My question here is which of 12 crystals of space group P4/mmm reaches an elastic constant C44 of 149.09 GPa, with a tolerance of 5.00 GPa. I answered it by calculating candidates one after another with r2SCAN in VASP 6.6.1. The table below gives the mean nearest-neighbour distance for each candidate, as obtained in earlier calculations.

```
candidate,mean nearest-neighbour distance (Å)
KHf2BiO6,2.2004
HfCrN2,2.1851
CaTaNO2,2.1587
CsGeI2F,2.8735
ZrHfCN,2.3050
CsGeI2Cl,3.0493
HfCrC2,2.1976
Zr2PC,2.5104
CsGeI2Br,3.1146
Al4GaIr5,2.5973
Zr3Pd5,2.7986
RbMg4As2P,2.7636
```

Among crystals of space group P4/mmm, a larger mean nearest-neighbour distance has mostly gone together with a lower elastic constant C44 in earlier results, and I let this guide my choice.

A first calculation, for CsGeI2F, gives 14.74 GPa.

As the value is too low, I went on to HfCrN2, whose mean nearest-neighbour distance of 2.1851 Å is smaller. The calculation gives 144.24 GPa.

The search is over: this is the crystal that meets the target of 149.09 GPa.